**Screening crystals with the rock-salt structure by minimum direct gap**

Aim: among 10 crystals with the rock-salt structure, find one with a minimum direct gap of 7.067 eV, within 0.200 eV. Candidates are calculated one by one with G0W0@PBE in VASP. Geometries come from an earlier relaxation with r2SCAN. The table lists the mean atomic mass of each candidate, which is already known.

<table>
<tr><th>candidate</th><th>mean atomic mass (u)</th></tr>
<tr><td>CsCl</td><td>84.18</td></tr>
<tr><td>MgSe</td><td>51.64</td></tr>
<tr><td>KBr</td><td>59.50</td></tr>
<tr><td>PbS</td><td>119.63</td></tr>
<tr><td>CsBr</td><td>106.41</td></tr>
<tr><td>MgS</td><td>28.18</td></tr>
<tr><td>MgO</td><td>20.15</td></tr>
<tr><td>CdS</td><td>72.23</td></tr>
<tr><td>SrTe</td><td>107.61</td></tr>
<tr><td>LiF</td><td>12.97</td></tr>
</table>

Among crystals with the rock-salt structure, a higher mean atomic mass has mostly gone with a smaller minimum direct gap in earlier results. The search uses this as a guide, within crystals with the rock-salt structure. The search starts with CsCl, whose minimum direct gap comes out at 7.581 eV. That is too high, so next comes a crystal with a higher mean atomic mass: CsBr, at 106.41 u. It gives 6.882 eV. This is the crystal that was looked for, so the search ends here.